Among 8 crystals of space group P4/mmm that contain sulfur, a crystal with a density of 3.03 g/cm³, within 0.07 g/cm³, was sought. Candidates were calculated one after another with PBE in the unnamed code. The search made use of the mean atomic mass, known for every candidate, as listed in the following table.

```
candidate  mean atomic mass (u)
MgCdS                     56.26
GeP2S4                    37.55
Zn2BeS2O                  36.65
ScAsS                     50.65
Be3Cd2S                   47.32
Ge2Sb2S                   84.17
ScSbS3                    52.58
Be6S                      12.30
```

Earlier results for crystals of space group P4/mmm that contain sulfur showed that those with a higher mean atomic mass mostly had a higher density, and this guided the choice of candidates.

1. First, Be6S was calculated, with a result of 2.10 g/cm³.
2. The value fell short of the target, and Zn2BeS2O, whose mean atomic mass of 36.65 u was higher, was calculated next. It gave 2.49 g/cm³.
3. To bring the value up, the search moved to a higher mean atomic mass: ScSbS3, with 52.58 u, gave 2.84 g/cm³.
4. A linear estimate from the last two results put the target near a mean atomic mass of 61.23 u. The closest remaining candidate was MgCdS (56.26 u), which gave 3.01 g/cm³.

This crystal met the target within the tolerance, which concluded the search after four runs.